Finding the pressure that gives MgZn5S6 (Cm) a chosen lattice parameter c

Our question: at what pressure does the lattice parameter c of MgZn5S6 (Cm) reach 9.0129 Å, within 0.0100 Å? We answer it with PBE calculations in the unnamed code. The available settings are 0, 2, 4, 6 and 8 GPa. No values in between can be computed here.

We begin with a run at 8 GPa. It returns 8.9536 Å.

Physics tells us that pressure usually shortens the lattice parameters. The value is too low, so we step to 4 GPa. The result is 9.0822 Å.

From a straight line through the last two results, we expect the target near 6.2 GPa. The nearest setting on offer is 6 GPa. There we get 9.0147 Å.

This is close enough to the target of 9.0129 Å. We stop here.